**Share of Sn replaced by Pb required for a given mean nearest-neighbour distance of BaSnS2 (P2_1/c)**

Calculations with r2SCAN in VASP are used to find the share of Sn replaced by Pb that gives BaSnS2 (P2_1/c) a mean nearest-neighbour distance of 2.749 Å, with a tolerance of 0.007 Å. Runs are available at 0, 25, 50, 75 and 100 % and at no intermediate or further settings.

The first calculation is done at 75 % and gives 2.803 Å. Too high a value was obtained. With only one run the direction is unknown, so a second one is done at 25 %. It gives 2.726 Å.

Drawing a straight line through the last two points puts the target near 40 %. The run at 50 %, the nearest available setting, gives 2.747 Å. Since this is close enough to 2.749 Å, the search is complete.